**Search for the biaxial strain in the (001) plane that gives CdF2 (fluorite) a target static permittivity**

The question is at which biaxial strain in the (001) plane the static permittivity of CdF2 (fluorite) reaches 7.26, within 0.04. Calculations with PBEsol in VASP 6.6.1 answer it. Runs are possible only at the following settings: -3.6, -2.4, -1.2 and 0 %.

The first setting is 0 %. It yields 8.14. The first run used a setting at one end of the range. Its result was too high. Only settings on one side now remain. The next run uses −1.2 %. It gives 7.77.

A straight line through the last two runs reaches the target at about −2.9 %. The nearest available setting is −2.4 %. It gives 7.49. By a straight line through the last two points, the target lies near −3.4 %. −3.6 % is the nearest setting available. It yields 7.26. The tolerance is met. The search concludes with four runs in total.